We search for the biaxial strain in its plane that brings the ionisation energy of GeSnSb4Te8 (single layer) to 4.893 eV ± 0.020 eV. All runs use HSE06 in VASP. Structures were taken from an earlier relaxation with PBEsol. Only the settings 0, +1, +2 and +4 % can be used.

At 0 %, the first run gives 4.828 eV.

The first run used a setting at one end of the range. Its result was too low. Only settings on one side remain, so the next run uses +2 %. It gives 4.982 eV.

From a straight line through the last two points, the target lies at about +0.8 %. The run at +1 % gives 4.904 eV.

That is close enough to 4.893 eV. No further runs are needed.